Determination of the volume per atom at which ZrN (rock salt) attains a prescribed pressure

This problem asks for the volume per atom that brings the pressure of ZrN (rock salt) to 3.5 GPa, within 0.5 GPa. Each run is an r2SCAN calculation in VASP 6.6.1. Runs are possible at 11.918, 12.057, 12.076 and 12.395 Å³, and at no intermediate or other setting.

Starting at 12.057 Å³, the calculation gives 0.3 GPa.
The result so far is too low, and since a smaller volume means a higher pressure, the setting 11.918 Å³ is the appropriate next step. It gives 3.5 GPa.
This is within the tolerance, and the search ends here.